To find which of 9 crystals of space group Pmm2 reaches a minimum direct gap of 4.07 eV within 0.20 eV, the minimum direct gap is calculated for one candidate after another with mBJ in VASP. All calculations start from structures previously relaxed with PBE.

Each candidate's mean atomic mass is available in advance, as listed here.

```
candidate  mean atomic mass (u)
SrHf2SnO6                 65.93
Zr3HfSe8                  90.33
ZnHgTeSe                 118.14
CdHgSeS                  106.01
Zr3HfS8                   59.05
ZrHf3O8                   62.89
Zr3HfO8                   48.35
YScIn2N4                  52.44
SrZr2SnO6                 48.48
```

Among crystals of space group Pmm2, a higher mean atomic mass mostly goes with a smaller minimum direct gap, according to earlier results. The search uses this.

The first candidate is ZrHf3O8, with a calculated minimum direct gap of 5.64 eV.

Since the value is above the target, a candidate with a higher mean atomic mass follows: Zr3HfSe8, at 90.33 u. Result: 1.04 eV.

The straight line through the last two results reaches the target at a mean atomic mass of about 72.26 u, and SrHf2SnO6 (65.93 u) is closest among those left. It gives 3.95 eV.

This is the crystal sought, and the search ends.